Finding the biaxial strain in the (11-20) plane at which GaN (wurtzite) has the desired volume per atom

This search concerns GaN (wurtzite): which biaxial strain in the (11-20) plane brings its volume per atom to 11.085 Å³, within 0.050 Å³? Each run is a calculation with PBE+D3(BJ) in VASP. Runs may be made at -3, -1.5, 0, +1.5 and +3 %. No other settings are possible.

Starting at −1.5 %, the result is 11.287 Å³. The value obtained is too high. Physically, stretching a crystal usually gives it more volume. The search accordingly proceeds to −3 %, with a result of 11.072 Å³.

This is within the tolerance, and the search ends here. Interpolating between the runs gives about −2.91 % for a value of exactly 11.085 Å³.